Calculations with PBE in VASP are used to find at which biaxial strain in the (001) plane the maximum zone-centre phonon frequency without LO shift of SnPbSeS (Pmm2) equals 168 cm⁻¹, within 1 cm⁻¹. Calculations are available only at -2.25, -1.5, -0.75 and 0 %.

The search begins at 0 %, which gives 158 cm⁻¹.
The search began at the end of the range of settings, where the result came out too low. This leaves settings on one side only. With −1.5 % the calculation gives 164 cm⁻¹.
A linear estimate from the two latest runs gives about −2.50 %. Running at −2.25 %, the closest available setting, yields 168 cm⁻¹.
The result is within the tolerance, and with that the search is complete after three runs.